At which biaxial strain in the (0001) plane does the volume per atom of Si3N4 (P6_3/m) reach 11.24 Å³, within 0.03 Å³? We answer this with SevenNet-l3i5 calculations in SevenNet. No setting other than 0, +1.2, +2.4 and +3.6 % can be sampled.

The search begins at +1.2 %, with a result of 10.82 Å³. The value obtained so far is too low. It is known that stretching a crystal usually gives it more volume, so the search moves to +3.6 % and obtains 11.25 Å³. No further adjustment is required, as this result meets the tolerance.